The task is to find the share of Cl replaced by Br at which BeCl2 (Ibam) has a band gap of 6.599 eV, to within 0.050 eV. The calculations use r2SCAN+D3(BJ) in GPAW. Only 0, 25, 50, 75 and 100 % can be chosen as settings for a run.

We start at 0 % and obtain 7.041 eV.

With the first run at one end of the range giving too high a value, the search can only continue toward the other end. The next step is 50 %, which yields 6.394 eV.

The linear estimate from the two latest results is about 34 %. The closest setting to that is 25 %, which gives 6.630 eV.

That is within the tolerance, and the search ends here.